## Finding a target Young's modulus among crystals of space group P422

The task is to find a crystal with a Young's modulus of 33 GPa, within 6 GPa. There are 10 crystals of space group P422 to choose from. We calculate them one by one with SevenNet-0 in SevenNet. Earlier calculations give the volume per atom of each candidate. The table below lists them.

| candidate | volume per atom (Å³) |
|---|---|
| CoPtW8Si2 | 14.900 |
| CoCuW8Si2 | 14.487 |
| TiAl8CoCu2 | 15.068 |
| CoPdW8Si2 | 14.855 |
| In8Cu2AgAu | 21.913 |
| Th8Cd3Cu | 29.120 |
| In8Ni3Ag | 20.239 |
| In8NiAg3 | 22.301 |
| Th8CdCu3 | 26.686 |
| Nb8Ni2SiSn | 17.030 |

Earlier results hold a useful hint for crystals of space group P422. Those with a larger volume per atom tend to have a lower Young's modulus. So the volume per atom guides the search.

We begin with CoCuW8Si2 and obtain 179 GPa. This lies above the target. So we move to a larger volume per atom. Th8CdCu3 has 26.686 Å³ and gives 41 GPa. Linear estimate puts the volume per atom at about 27.393 Å³, so Th8Cd3Cu (29.120 Å³) is next. It gives 33 GPa. This crystal meets the target of 33 GPa. The search ends after three runs.